## Finding the strain along [1-100] under uniaxial stress that gives AlInO3 (R32) its wanted minimum direct gap

This search asks at which strain along [1-100] under uniaxial stress AlInO3 (R32) reaches a minimum direct gap of 4.351 eV, within 0.008 eV. GPAW with HSE06@PBE supplies the values. The crystal structures come from an earlier relaxation with PBEsol. The available runs use 0, +0.75, +1.5 and +2.25 %, and nothing lies in between.

The first run, at 0 %, gives 4.508 eV. The search starts at the end of the available range, but the value there is too high. As a result, every remaining candidate lies on one side, and +0.75 % comes next. It yields 4.459 eV. From a straight line through the last two points, the target lies at about +2.40 %. The nearest setting, +2.25 %, gives 4.347 eV. With this value inside the tolerance, no further run is needed.

The table lists each of these runs in turn, from first to last.

| strain (%) | minimum direct gap (eV) |
|---|---|
| 0 | 4.508 |
| 0.75 | 4.459 |
| 2.25 | 4.347 |